At what pressure does the lattice parameter c of HfVWC3 (P-3m1) reach 15.0787 Å, within 0.0100 Å? To be settled by PBE calculations in the unnamed plane-wave code. Calculations are limited to the settings 0, 5, 10 and 15 GPa.

The first calculation, at 0 GPa, comes out at 15.2341 Å. As the value is too high and pressure usually shortens the lattice parameters, the search moves to 10 GPa. This gives 15.0772 Å. This is close enough to 15.0787 Å, so the search ends here, after two runs. For exactly 15.0787 Å, interpolation between the runs gives a setting of about 9.90 GPa.